The question was which of 9 crystals of space group Pmm2 has a transverse speed of sound of 3.641 km/s, within 0.040 km/s. We calculated the transverse speed of sound for one candidate at a time with EAM in LAMMPS. Each candidate's mean atomic mass was available before the search:

| candidate | mean atomic mass (u) |
|---|---|
| TiAl3 | 32.2 |
| CuPtMo2 | 112.6 |
| Fe2Ni3Pt3 | 109.1 |
| Co3Ni2Pt3 | 109.9 |
| Fe3CoNi4Pt4 | 103.5 |
| Fe3Co5 | 57.8 |
| Fe2NiPd | 69.2 |
| Fe2Ni3Pd2Pt | 87.0 |
| AgAuPd2 | 129.4 |

For crystals of space group Pmm2, earlier results indicated that the transverse speed of sound is mostly lower where the mean atomic mass is higher. The choice was guided by this.

1. For Co3Ni2Pt3, the first candidate, the result was 1.957 km/s.
2. The result fell short of the target, so we went to TiAl3, whose mean atomic mass of 32.2 u is lower. It gave 3.653 km/s.

This crystal met 3.641 km/s, which ended the search after two runs.